### Search over the biaxial strain in the (0001) plane for a specified density in KAs4IO6 (P6/mmm)

The aim here is to find the biaxial strain in the (0001) plane at which KAs4IO6 (P6/mmm) has a density of 3.82 g/cm³, within 0.01 g/cm³, using PET-OMat-S calculations in UPET. Calculations can be carried out only at 0, +0.5, +1 and +1.5 %, so any answer is restricted to these settings.

A first calculation at 0 % returns 3.91 g/cm³. Because stretching a crystal usually lowers its density and the current value is too high, the workflow selects +0.5 % as the next setting. It returns 3.89 g/cm³. Since the value has moved towards the target but not reached it, +1 % is tried next, with a result of 3.86 g/cm³. A linear estimate from the last two results puts the target at roughly +1.67 %, so the next run is at +1.5 %. It gives 3.83 g/cm³. With 3.83 g/cm³ at +1.5 %, the target of 3.82 g/cm³ is met and the search stops after four runs.

All runs from this workflow are summarised in the following table, in order of execution.

| strain (%) | density (g/cm³) |
|---|---|
| 0 | 3.91 |
| 0.5 | 3.89 |
| 1 | 3.86 |
| 1.5 | 3.83 |